# Search among crystals of space group P1 for a target effective electron mass

Among 10 crystals of space group P1, an effective electron mass of 0.47 mₑ (tolerance 0.07 mₑ) is sought. Each candidate is calculated in turn with PBEsol using GPAW. Before these calculations, all structures were relaxed with PBE.

Earlier calculations give the band gap of each candidate:

| candidate | band gap (eV) |
|---|---|
| LaYTa2O8 | 2.871 |
| ScAl2Ga2N5 | 1.840 |
| HfSiGe2N4O2 | 2.754 |
| Mg2ZnCdTe4 | 1.238 |
| Li3TaTe4O12 | 2.982 |
| LiAuS2 | 0.324 |
| TiSi2GeN4O2 | 2.554 |
| ZrSi2SnO8 | 3.211 |
| ScAl5WO12 | 2.907 |
| CaZnCd2O4 | 0.656 |

Earlier results for crystals of space group P1 show that those with a larger band gap mostly have a larger effective electron mass. This guides the choice. The first candidate is TiSi2GeN4O2, with a calculated effective electron mass of 1.93 mₑ. Too high. The next choice is CaZnCd2O4, whose band gap is smaller at 0.656 eV. It yields 0.16 mₑ. The straight line through the last two results reaches the target at a band gap of about 0.988 eV, and Mg2ZnCdTe4 (1.238 eV) is closest among those left. It gives 0.11 mₑ. Mg2ZnCdTe4 does not follow the rule of thumb: its result moved away from the target. Other factors besides band gap play a part. To bring the value up, ScAl2Ga2N5 is taken next, with a larger band gap of 1.840 eV. It gives 0.40 mₑ. It matches the target of 0.47 mₑ. Search complete after four runs.